# Screening films that contain nickel for a chosen density of states near the Fermi level

The target is a density of states near the Fermi level of 0.59 states/eV per atom, within 0.03 states/eV per atom, among 12 films that contain nickel. Each candidate is calculated separately with PBE in VASP.

For each candidate, the mean nearest-neighbour distance is known from earlier calculations:

```
candidate           crystal structure                     film  mean nearest-neighbour distance (Å)
Zr2AlNi(001)                        –   8 Å, Al at the surface                                 2.63
TaNi2Pd2Si2Ge(010)                  –  12 Å, Ta at the surface                                 2.40
NiSnAs2(11-20)                    R3m                    8.0 Å                                 2.46
Fe4Ni3(110)                      C2/m                    7.9 Å                                 2.38
Ni2Pd3Pt5(101)                      –  11 Å, Ni at the surface                                 2.68
FeNi2Pt(110)                     Pmmm                    6.4 Å                                 2.52
LiNiP(100)                     P4/nmm                    5.6 Å                                 2.32
Ni3Au3Pd2(111)                      –   8 Å, Au at the surface                                 2.52
AlNiPtAs(100)                  Pmn2_1                    7.4 Å                                 2.39
AlNiCu(100)                      Imm2                    4.1 Å                                 2.48
Al2NiRh(110)                   P4/mmm                    8.4 Å                                 2.49
Ni3S2(10-11)                      R32                    8.1 Å                                 2.22
```

Among films that contain nickel, a larger mean nearest-neighbour distance mostly goes with a higher density of states near the Fermi level, according to earlier results. The search uses this.

The search starts with FeNi2Pt(110): 1.04 states/eV per atom. This is above the target. A candidate with a smaller mean nearest-neighbour distance should help, and Fe4Ni3(110) has one, at 2.38 Å. Its result is 1.06 states/eV per atom. The step to Fe4Ni3(110) went away from the target despite the rule of thumb. Since the mean nearest-neighbour distance is not all that counts, the search goes on. Since the value is too high, Ni3S2(10-11) is calculated next, its mean nearest-neighbour distance (2.22 Å) being smaller. The result is 0.60 states/eV per atom. This crystal is the one looked for, found after three runs.